For Sr2RuS2O2 (I4/mmm), the task is to tune the biaxial strain in the (110) plane until the volume per atom is 16.826 Å³ to within 0.040 Å³. The calculations were done with PBEsol in VASP. We can only run at -1.5, -0.75, 0, +0.75 and +1.5 %, which means the closest match among those is the best we can report.

Starting at 0 %, the result is 17.004 Å³.

As the value is too high and stretching a crystal usually gives it more volume, the search shifts to −0.75 %. That run gave 16.799 Å³. This one is inside the tolerance, which ends the search.